## A search of crystals that contain aluminium for a target shear modulus

This section shows how to search a set of 13 crystals that contain aluminium for a shear modulus of 33.1 GPa, within 0.6 GPa. The shear modulus of each candidate is calculated in turn with GFN1-xTB in tblite 0.8.0. Before we begin, it is helpful to see the mean nearest-neighbour distance of each candidate. The values in the table come from earlier calculations.

| candidate | structure | mean nearest-neighbour distance (Å) |
|---|---|---|
| Al7AsP6 | R3m | 2.40 |
| Al2Ga3As4P | Cm | 2.42 |
| Al2Ga4SbP5 | Pm | 2.42 |
| AlGa2In3P6 | Cm | 2.44 |
| Al3Ga3SbAs3P2 | Cm | 2.42 |
| Al2Ga4As5P | Cm | 2.43 |
| AlGa6As5N2 | Cm | 2.25 |
| AlIn2AsP2 | I-4m2 | 2.49 |
| Al2GaAs3 | Cmc2_1 | 2.43 |
| Al3Ga2AsP4 | R3m | 2.41 |
| AlGaInAs3 | P1 | 2.43 |
| AlIn2P3 | I-4m2 | 2.49 |
| Al3BAs2P2 | P3m1 | 2.26 |

Among crystals that contain aluminium, a larger mean nearest-neighbour distance has mostly gone together with a lower shear modulus in earlier results. This helps us decide which candidate to try next.

Our starting candidate is AlGaInAs3, whose shear modulus is found to be 21.4 GPa.

We are below the target, so we look for a smaller mean nearest-neighbour distance. The choice falls on AlGa6As5N2, with 2.25 Å, which gives 33.0 GPa.

Since the value lies within the tolerance, this is the crystal we set out to find. In total the search required two runs.